This section determines the biaxial strain in the (10-10) plane at which the in-plane stress of B13C2 (R-3m) reaches 7.751 GPa, within 0.800 GPa. The answer is obtained from PBE calculations in GPAW. The available runs are restricted to the settings -1.5, -0.75, +0.75 and +1.5 %.

Starting at +0.75 %, the calculation returns 3.852 GPa. It is known that more stretching needs more tensile stress. With the present value too low, the appropriate next setting is +1.5 %, and it gives 7.561 GPa. This lies within the tolerance, and the search is complete after two runs.